Screening of crystals that contain titanium by mean nearest-neighbour distance

Among 11 crystals that contain titanium, a crystal with a mean nearest-neighbour distance of 2.570 Å, to within 0.030 Å, was sought. Candidates were calculated one after another with optB86b-vdW, using VASP 6.6.1. The candidates are listed below together with their mean atomic mass, which was known in advance.

| candidate | mean atomic mass (u) |
|---|---|
| Hf2TiC3 (I4/mmm) | 73 |
| TiSnSe2S2 (P3m1) | 65 |
| ZrTiC2 (R-3m) | 41 |
| Ti3MoSi8 (C222) | 39 |
| TiO2 (I4_1/amd) | 27 |
| HfTiTa2Si8 (P2) | 68 |
| TiSiN2O (Cc) | 24 |
| CaTiO3 (cubic perovskite) | 27 |
| TiO2 (P6_222) | 27 |
| Ti3VSi8 (C222) | 35 |
| TiIr7 (Fm-3m) | 174 |

Earlier work on crystals that contain titanium had shown a general tendency for a higher mean atomic mass to accompany a larger mean nearest-neighbour distance, and the search followed this tendency. The search began with TiIr7, which gave a mean nearest-neighbour distance of 2.729 Å. To lower the result, a candidate with a lower mean atomic mass was selected, namely HfTiTa2Si8 (68 u). It gave 2.567 Å. This crystal satisfied the requirement of 2.570 Å, and the search closed after two runs.